Among 12 crystals of space group R-3m that contain nitrogen, which reaches a density of states near the Fermi level of 0.31 states/eV per atom to within 0.01 states/eV per atom? Quantum ESPRESSO calculations with PBEsol, one candidate at a time, will tell. Before the property calculations, each structure was relaxed with PBE. For all candidates, the mean atomic mass is known in advance:

```json
[
  {"candidate": "TiWN2", "mean atomic mass (u)": 65},
  {"candidate": "Zr3Hf2N5", "mean atomic mass (u)": 70},
  {"candidate": "Nb3N2", "mean atomic mass (u)": 61},
  {"candidate": "ZrTiN2", "mean atomic mass (u)": 42},
  {"candidate": "ZrTi3N4", "mean atomic mass (u)": 36},
  {"candidate": "Zr2Hf3N5", "mean atomic mass (u)": 79},
  {"candidate": "Ti3Nb2N5", "mean atomic mass (u)": 40},
  {"candidate": "Hf3Nb2N5", "mean atomic mass (u)": 79},
  {"candidate": "Pb2NCl", "mean atomic mass (u)": 116},
  {"candidate": "ZrHf3N4", "mean atomic mass (u)": 85},
  {"candidate": "Hf5CN4", "mean atomic mass (u)": 96},
  {"candidate": "HfNb4C2N3", "mean atomic mass (u)": 62}
]
```

Among crystals of space group R-3m that contain nitrogen, a higher mean atomic mass has mostly gone with a lower density of states near the Fermi level in earlier results, and the search uses this.

The first candidate is Hf3Nb2N5, with a density of states near the Fermi level of 0.36 states/eV per atom. The result is above the target. We move to a higher mean atomic mass and take Hf5CN4 (96 u), which gives 0.29 states/eV per atom. The linear estimate is a mean atomic mass of about 91 u. Of the remaining candidates, ZrHf3N4 comes closest with 85 u, and it gives 0.31 states/eV per atom. Done: ZrHf3N4, with 0.31 states/eV per atom.